Using PBE in Quantum ESPRESSO 7.5, runs at several settings of the biaxial strain in the (001) plane are made until the minimum direct gap of Al2GaN3 (Cm) lies within 0.01 eV of 3.03 eV. Calculations are available only at -1, -0.5, 0, +0.5 and +1 %.

A first calculation at 0 % gives 3.15 eV.

Being above the target, this result alone does not show which way to move. A run at -0.5 % gives 3.18 eV.

Reversing the direction, the next run at +1 % gives 3.03 eV.

This run is within the tolerance, and the search concludes after three runs.